Goal: among 12 crystals of space group Pm-3m, one with a shear modulus of 49 GPa, within 5 GPa. Candidates run one by one with PET-OMAD-S in UPET. The volume per atom of each candidate is known from earlier calculations.

| candidate | volume per atom (Å³) |
|---|---|
| Ti3InN | 14.286 |
| Y3InC | 23.031 |
| ZrTi3N4 | 10.019 |
| HfNb3C4 | 11.291 |
| Y4As3P | 23.360 |
| SrCa3S | 35.852 |
| CaCd3O4 | 13.080 |
| Hf3InN4 | 11.763 |
| Zr3TaC4 | 12.168 |
| MgPb3S4 | 24.087 |
| Sr4Se3S | 28.966 |
| TaW3C4 | 10.438 |

Earlier results for crystals of space group Pm-3m show that those with a larger volume per atom mostly have a lower shear modulus. This guides the choice. Beginning with SrCa3S, the result is 12 GPa. The value lies below the target, and a candidate with a smaller volume per atom is taken: Sr4Se3S (28.966 Å³), which gives 29 GPa. Linear estimate from the last two results: volume per atom about 20.865 Å³. Closest remaining is Y3InC, at 23.031 Å³, giving 62 GPa. By a straight line through the last two points, the target lies near 25.369 Å³ in volume per atom. MgPb3S4 (24.087 Å³) is nearest and gives 30 GPa. The result is too low, so Y4As3P follows, its volume per atom smaller at 23.360 Å³. Result 49 GPa. This crystal lies within tolerance of the target, and the search is complete.